Here the task is to tune the pressure until the minimum direct gap of Ba2MgB6O12 (R-3) is 7.8 eV, within 0.1 eV. The runs are done with HSE06@PBE in GPAW. The structures used here come from an earlier relaxation with PBE. Keep in mind that runs exist for 0, 1.5, 3 and 4.5 GPa only.

The calculation at 0 GPa comes out at 7.3 eV. Our first run sat at the end of the range of settings, and its value came out too low. Only settings on one side remain, so we try 3 GPa next, which gives 7.6 eV. Drawing a straight line through the last two results, we expect the target at about 5.0 GPa. We run at the closest available setting, 4.5 GPa, and get 7.8 eV. This is within the tolerance, so the search ends here.